Calculations (PBEsol, VASP) are used to find at which share of Ni replaced by Ir the density of NiSi2 (fluorite) equals 8.44 g/cm³, to within 0.20 g/cm³. Runs are possible only at the following settings: 0, 25, 50, 75 and 100 %.

The search begins at 0 %, which gives 4.86 g/cm³. The first run was made at an end of the available range and gave a value that was too low, so only settings on one side remain. 25 % was run next and gave 6.06 g/cm³. The last two runs, joined by a straight line, put the target near 75 %. At 75 %, the nearest available setting, 8.11 g/cm³ is obtained. The last step went the right way but not far enough, so 100 % is tried next. It gives 9.03 g/cm³. No available setting reaches 8.44 g/cm³ within the tolerance. The target falls between the results at 75 % and 100 %, two neighbouring settings. Of these, 75 % is closer, with 8.11 g/cm³. A linear estimate between the two results places the target at about 84 %.

The table below lists each run described above, in the sequence in which it was made.

\begin{tabular}{lr}
\hline
share replaced (\%) & density (g/cm³) \\
\hline
0 & 4.86 \\
25 & 6.06 \\
75 & 8.11 \\
100 & 9.03 \\
\hline
\end{tabular}